Tuning the volume per atom of Si2Ge3 (R3m) by adjusting the biaxial strain in the (0001) plane

The target is a volume per atom of 23.050 Å³ for Si2Ge3 (R3m), to within 0.040 Å³. Runs with GFN1-xTB in tblite 0.8.0 at different values of the biaxial strain in the (0001) plane are used to locate it. The available settings for this search are -2.4, -1.6, -0.8 and 0 %, so the answer has to be taken from these alone.

Starting at 0 %, we obtain 23.313 Å³.

Because stretching a crystal usually gives it more volume, a result that is too high tells us which side of the range to try next. We therefore choose -1.6 % and obtain 22.810 Å³.

Drawing a straight line through the two most recent points gives roughly -0.84 % for the target. The closest setting we can use is -0.8 %, and it yields 23.059 Å³.

Since this matches the target of 23.050 Å³ within the tolerance, no further runs are needed.